### A crystal with a chosen maximum zone-centre phonon frequency without LO shift among crystals of space group R-3m that contain sulfur

We look for a crystal among 9 crystals of space group R-3m that contain sulfur with a maximum zone-centre phonon frequency without LO shift of 330.25 cm⁻¹. A result within 8.00 cm⁻¹ counts. Each candidate is calculated on its own with PBEsol in SIESTA 5.4.2. Earlier calculations give the mean nearest-neighbour distance for each candidate. They are listed in the table below.

| candidate | mean nearest-neighbour distance (Å) |
|---|---|
| TlBiS2 | 2.9182 |
| ZnPbS2 | 2.6556 |
| TlAsS2 | 2.7359 |
| NaTiS2 | 2.5480 |
| TlSbS2 | 2.8672 |
| Ge2SeS | 2.7326 |
| ZrSn3S8 | 2.5786 |
| GaCuS2 | 2.2162 |
| Pb2SeS | 3.0005 |

Earlier results for crystals of space group R-3m that contain sulfur show a trend. Those with a larger mean nearest-neighbour distance mostly have a lower maximum zone-centre phonon frequency without LO shift. I used this to choose the next candidate.

Our first candidate is Ge2SeS, with a calculated maximum zone-centre phonon frequency without LO shift of 202.20 cm⁻¹.

This is too low. So we pick a crystal with a smaller mean nearest-neighbour distance: GaCuS2, with 2.2162 Å. It gives 429.87 cm⁻¹.

Since the result is too high, we look for a larger mean nearest-neighbour distance. ZrSn3S8 has 2.5786 Å. Its result is 325.54 cm⁻¹.

That matches the target of 330.25 cm⁻¹ within the tolerance. The search ends with this crystal.